## Selecting a crystal with a prescribed longitudinal speed of sound from crystals of three elements

The search covers 11 crystals of three elements and seeks a longitudinal speed of sound of 5.93 km/s, within 0.20 km/s. The longitudinal speed of sound of each candidate is calculated separately with PET-OMat-S in UPET 0.3.1.

The mean atomic mass of each candidate is already known and is listed below.

| candidate | structure | mean atomic mass (u) |
|---|---|---|
| Al2PN | R-3m | 24.7 |
| Cr2WSi6 | C222 | 50.7 |
| TaNb5As6 | Amm2 | 91.3 |
| Al2CoCu7 | Pm | 55.8 |
| NbVO4 | P-42_1m | 34.6 |
| CsAlO2 | Fd-3m | 48.0 |
| SmLuTe2 | R-3m | 145.1 |
| ScTl3C3 | P6_3/mmc | 99.2 |
| Mn2PdIr | P4/mmm | 102.1 |
| Ni2SiGe | P2_1/m | 54.5 |
| Ta3SiGe5 | C2 | 103.8 |

For crystals of three elements, earlier results indicate that the mean atomic mass and the longitudinal speed of sound mostly move in opposite directions: a higher mean atomic mass tends to accompany a smaller value of longitudinal speed of sound. The choice of candidates follows this.

The calculation for NbVO4, taken first, yields 7.76 km/s. This result is too high, so the next candidate has a higher mean atomic mass: TaNb5As6, with 91.3 u. It gives 5.79 km/s. With this result the search for a crystal matching 5.93 km/s is complete.